Goal: find among 11 films with (0001) faces a crystal whose ionisation energy is 5.13 eV, within 0.20 eV. Each candidate was calculated separately with PBEsol in GPAW. Before these calculations, all structures had already been relaxed with PBE.

From earlier calculations we had the following values of band gap for the candidates.

```
candidate       crystal structure                     film  band gap (eV)
GeO2(0001)                 P3_221                    9.6 Å          3.448
SiO2(0001)                 P3_121                   11.0 Å          3.657
MgGeO3(0001)                  R-3                   13.9 Å          3.614
GaInO3(0001)                  R-3                   19.1 Å          1.495
SrCd2P2(0001)                   –  15 Å, Cd at the surface          0.619
In2Se3(0001)                 R-3c                   12.6 Å          0.245
Al2O3(0001)                  R-3c                    8.7 Å          4.750
Si2SO3(0001)                    –    7 Å, S at the surface          2.764
SiSn(0001)                  P-6m2         14.1 Å, H-capped          0.163
AlGaO3(0001)                  R-3                   13.4 Å          3.534
SrCdPbP2(0001)                  –  15 Å, Pb at the surface          0.328
```

Among films with (0001) faces, a larger band gap had mostly gone with a higher ionisation energy in earlier results, and we chose candidates accordingly.

The search began with SrCd2P2(0001). Its ionisation energy was 4.28 eV.

Since the result was too low, we chose Si2SO3(0001), with a larger band gap (2.764 eV). Its result was 7.12 eV.

A straight line through the last two results put the target at a band gap of about 1.261 eV. The nearest remaining candidate was GaInO3(0001) (1.495 eV), which gave 6.25 eV.

No crystal was found. The rule used for the search, together with the results up to that point, placed the required band gap between 0.619 eV and 1.495 eV. None of the remaining candidates had a value there. Of the crystals computed, SrCd2P2(0001) came closest, with 4.28 eV.